I looked for a crystal among 12 crystals of space group R3m with a maximum zone-centre phonon frequency without LO shift of 695.2 cm⁻¹ within 20.0 cm⁻¹, calculating one candidate at a time with PBEsol in the unnamed code. The mean nearest-neighbour distance for each candidate, from earlier calculations:

| candidate | mean nearest-neighbour distance (Å) |
|---|---|
| Cd5Se4S | 2.60 |
| Ga3AlAs4 | 2.45 |
| Hg2TeS | 2.61 |
| Al4GaN5 | 1.90 |
| In5AsP3N | 2.44 |
| Y2ScGaN4 | 2.29 |
| AlGa3As2P2 | 2.39 |
| ZrTaNbVC4 | 2.19 |
| GaB6P7 | 1.98 |
| Al2InB2N5 | 1.72 |
| NbVCS | 2.20 |
| GaBAs2 | 2.17 |

Among crystals of space group R3m, a larger mean nearest-neighbour distance has mostly gone with a lower maximum zone-centre phonon frequency without LO shift in earlier results. That guided the choice here.

First candidate: Y2ScGaN4, giving 606.1 cm⁻¹. That is too low, so the next candidate has a smaller mean nearest-neighbour distance: ZrTaNbVC4, at 2.19 Å. It gives 687.4 cm⁻¹. This is the crystal I was looking for, so the search ends here.